**Films with (100) faces and their ionisation energies: finding the one we needed**

The question was which of 13 films with (100) faces had an ionisation energy of 7.629 eV, within 0.100 eV. We calculated the ionisation energy one candidate at a time, with PBE0@PBE in GPAW. The geometries came from an earlier relaxation with PBE.

From earlier calculations we already had the band gap of each candidate, listed below.

| candidate | crystal structure | film | band gap (eV) |
|---|---|---|---|
| Al6Ga4Sb5As5(100) | – | 8 Å, Sb at the surface | 1.8 |
| BaBrCl(100) | P4/nmm | 12.3 Å | 6.7 |
| SnPbSe2(100) | P4/nmm | 6.5 Å | 1.5 |
| YTeF(100) | P4/nmm | 10.1 Å | 2.4 |
| Sn3S2O4(100) | – | 7 Å, S at the surface | 1.8 |
| GeSnO4(100) | Cmmm | 13.1 Å | 2.9 |
| SrCaH4(100) | Pmn2_1 | 7.5 Å | 4.8 |
| BeO(100) | P4_2/mnm | 11.6 Å | 8.0 |
| AlB2N3(100) | I-4m2 | 8.2 Å | 3.6 |
| Si2CN4(100) | Aea2 | 5.5 Å | 5.7 |
| SiGe(100) | C2/m | 11.9 Å, H-capped | 2.2 |
| HfO2(100) | P4_2/nmc | 7.2 Å | 6.3 |
| AlNO4(100) | I-4 | 6.9 Å | 5.1 |

For films with (100) faces, earlier results suggested that when the band gap was larger, the ionisation energy was mostly higher too. That steered the choice.

Our first calculation was for AlB2N3(100) and gave an ionisation energy of 6.855 eV.

Since the result was below the target, we moved to a larger band gap and took SrCaH4(100) (4.8 eV), which gave 5.364 eV.

Against the rule, SrCaH4(100) ended up further from the target, a reminder that band gap was not everything. We carried on. To bring the value up, the next pick had a larger band gap. It was BeO(100), whose band gap was 8.0 eV, and the result was 8.612 eV.

Going by a straight line through the two latest results, we wanted a band gap near 7.0 eV. That pointed to BaBrCl(100), with 6.7 eV, which gave 8.558 eV.

With the result above the target, we chose Si2CN4(100), which had a smaller band gap at 5.7 eV, and got 7.677 eV.

That result met the target, and we were done after five runs.